**Finding the strain along [100] under uniaxial stress at which Nb2WMo (Cmm2) attains a target volume per atom**

I searched for the strain along [100] under uniaxial stress at which the calculated volume per atom of Nb2WMo (Cmm2) equals 16.913 Å³ within 0.008 Å³. All runs used PET-MAD-S 1.6 in UPET. Only a fixed set of settings could be run, namely -0.8, 0, +0.8 and +1.6 %.

At 0 %, the first calculation yielded 16.967 Å³. The last result was too high, and because stretching a crystal usually gives it more volume, the following run used -0.8 %. It returned 16.910 Å³.

Since this value lies within the tolerance, no further runs were needed, and the search took two runs in total. Interpolating between the runs, exactly 16.913 Å³ would be reached at about -0.758 %.